Adjusting the strain along [010] under uniaxial stress to set the uniaxial stress of Si4GeC3 (Cm)

The search concerned Si4GeC3 (Cm): at which strain along [010] under uniaxial stress would its uniaxial stress be -3.4 GPa, within 0.3 GPa? It was carried out with MACE-MPA-0 in MACE. Calculations could be performed at -1.5, -0.75, +0.75 and +1.5 %, and at these settings alone.

The first run, at +0.75 %, gave 1.6 GPa. Because more stretching needs more tensile stress, and the value up to this point was too high, -0.75 % was taken as the next setting. It yielded -1.7 GPa.

A straight line through the two most recent runs met the target at roughly -1.52 %. Since -1.5 % was the nearest available setting, it was taken next. It gave -3.5 GPa. Since the value was within the tolerance, the search concluded, having required three runs in all.